The aim is to find the share of Sc replaced by Ga at which Sc2GeO5 (C2/c) has a band gap of 4.023 eV, within 0.080 eV. Each run is an r2SCAN+rVV10 calculation in the unnamed code. The structures used here come from an earlier relaxation with r2SCAN. Runs are possible at 0, 33.3, 41.7, 91.7 and 100 % only.

Starting at 0 % gives 4.904 eV. The value from the first run, taken at a range limit, exceeds the target. The search continues on the one open side with 41.7 %, which gives 3.970 eV. That meets the target of 4.023 eV. Search complete.